Which of 13 crystals that contain strontium has a mean nearest-neighbour distance of 2.815 Å, within 0.050 Å? The mean nearest-neighbour distance is calculated with SevenNet-0 in SevenNet 0.13.0 for one candidate at a time. Below, each candidate is listed with its mean atomic mass, which is already known.

| candidate | mean atomic mass (u) |
|---|---|
| Sr2Ge (P6_3/mmc) | 82.6 |
| BaSrScNbO6 (R3) | 45.9 |
| SrTiSeO2 (Pmm2) | 49.3 |
| SrSn3Te4 (Pm-3m) | 119.3 |
| Sr6SnPbO2 (Fm-3m) | 88.4 |
| Sr2ZrSnO6 (C2/m) | 48.1 |
| BaSrZrPbO6 (Pmm2) | 61.9 |
| SrCaTi2O6 (Fm-3m) | 31.9 |
| SrHfO3 (P6_3/mmc) | 62.8 |
| Sr2HfTiO6 (Pmm2) | 49.8 |
| BaSrHf2O6 (P4/mmm) | 67.8 |
| BaSrHfTiO6 (Pmm2) | 54.7 |
| Ba2SrCaTi4O12 (I4mm) | 39.3 |

Earlier results for crystals that contain strontium show that those with a higher mean atomic mass mostly have a larger mean nearest-neighbour distance. This relation guides the choice among the candidates. The search starts with BaSrZrPbO6, which gives 2.248 Å. Too low a result calls for a higher mean atomic mass. The choice falls on Sr6SnPbO2, whose mean atomic mass is 88.4 u, and it gives 2.816 Å. The result agrees with 2.815 Å within the tolerance, which identifies this crystal as the one sought.